**Adjusting pressure to reach a given Fermi velocity in NbB2 (P6/mmm)**

For NbB2 (P6/mmm), the pressure giving a Fermi velocity of 8.39 ×10⁵ m/s, within 0.03 ×10⁵ m/s, is located through PBE calculations in CP2K. Runs are possible only at 0, 2.5, 5 and 10 GPa.

The search begins at 0 GPa, with a result of 8.17 ×10⁵ m/s. The opening run at the end of the available range fell short of the target. With one side excluded, 5 GPa is tried next. It gives 8.33 ×10⁵ m/s.

The step moved toward the target but fell short, so 10 GPa is next: 8.49 ×10⁵ m/s. Look at 5 GPa and 10 GPa. No other setting lies between them. The target of 8.39 ×10⁵ m/s falls between their results. But both results miss the tolerance. So the search ends with 5 GPa as the closest, at 8.33 ×10⁵ m/s. Drawing a straight line between the two results gives about 6.9 GPa.